From 11 films that contain copper, find one with a work function of 4.81 eV, to within 0.05 eV. Candidates are calculated singly with PBEsol in GPAW 26.7.0.

Known mean nearest-neighbour distances of the candidates, from earlier calculations, are listed below.

```
candidate	crystal structure	film	mean nearest-neighbour distance (Å)
InCuAuSn(10-10)	–	7 Å, In at the surface	2.626
ScInCu2(110)	Heusler	4.5 Å	2.658
LaCu2Ge2(100)	I4/mmm	8.4 Å	2.550
CuIr(110)	P4/mmm	7.5 Å	2.584
CoCu3(110)	Pmmm	8.1 Å	2.426
Al2Cu2Ir(0001)	–	10 Å, Ir at the surface	2.421
Al2CoCu3(11-20)	–	8 Å, Co at the surface	2.392
Al2CoCu(110)	P4/mmm	6.1 Å	2.456
CuSe2(100)	Pnnm	7.5 Å	2.369
AlCoCu3(001)	–	10 Å, Co at the surface	2.426
Cu2GeSe4(101)	I-42m	9.5 Å	2.314
```

To choose the next candidate, use the trend seen earlier for films that contain copper: those with a larger mean nearest-neighbour distance mostly have a smaller work function.

Candidate one, Cu2GeSe4(101), has a work function of 5.39 eV. Too high. Next is Al2CoCu(110), chosen for its larger mean nearest-neighbour distance of 2.456 Å, and it gives 4.78 eV. Since this result meets the target within the tolerance, this crystal is the answer.